This section determines, by calculation with LDA in VASP 6.6.1, the pressure that gives CaMnSO2 (P4/mmm) a lattice parameter c of 4.631 Å to within 0.005 Å. At settings other than 0, 2, 4 and 6 GPa, no runs could be done.

The first run, at 6 GPa, gives 4.538 Å. It is known that pressure usually shortens the lattice parameters. With the current value too low, the search therefore moves to 4 GPa, where the result is 4.568 Å.

A straight line through the last two runs reaches the target at about -0.2 GPa. The nearest available setting is 0 GPa, which gives 4.634 Å. With this value the tolerance is met, and the search is complete.